Calculations with HSE06 in VASP locate the pressure at which the onset of strong absorption of Sc2Ge2O7 (C2/m) comes to 7.27 eV, accepting a deviation of 0.02 eV. We compute this quantity only at 0, 3, 6, 9 and 12 GPa.

Starting at 0 GPa, we obtain a value of 6.91 eV. The search starts at one end of the range, where the value turns out too low. The remaining settings all lie on one side, and the run with 6 GPa returns 7.11 eV. A linear estimate from the last two runs puts the target near 10.8 GPa, so we run at 12 GPa, the closest available setting, and obtain 7.26 eV. With this value inside the tolerance around the target of 7.27 eV, the search concludes.